The aim is to find, among 11 films that contain zinc, one whose band gap comes to 2.377 eV, within 0.100 eV. I ran PBEsol in VASP 6.6.1 for one candidate at a time. The table below lists the mean nearest-neighbour distance of each candidate, taken from earlier calculations.

```
candidate        crystal structure    film  mean nearest-neighbour distance (Å)
MgZn2Te2Se(100)               Imm2   4.3 Å                                2.492
MgZn3S4(100)                Pmn2_1   5.7 Å                                2.282
ScZn(110)                CsCl type  11.7 Å                                2.826
ZnCd4Te5(11-20)                R3m   4.5 Å                                2.690
MgZn2S3(11-20)                 R3m   5.8 Å                                2.288
MgZn3SeS3(010)                  Cm   9.7 Å                                2.317
ZnPbPN(11-20)                 P3m1   3.8 Å                                2.065
ZnPt3(111)              Cu3Au type   6.7 Å                                2.704
ZnCdTe2(11-20)                 R3m   8.9 Å                                2.644
Zn5SeS4(010)                    Cm   7.7 Å                                2.281
LaZnPd2(10-10)            P6_3/mmc  11.4 Å                                2.668
```

I chose candidates using a trend from earlier results for films that contain zinc. Within this group, a larger mean nearest-neighbour distance is mostly accompanied by a smaller band gap.

The search began with LaZnPd2(10-10), which gave a band gap of 0.000 eV. Too low. I picked Zn5SeS4(010) next, with a smaller mean nearest-neighbour distance of 2.281 Å, and obtained 2.350 eV. With this result within the tolerance, the search is over after two runs, and this is the crystal I was after.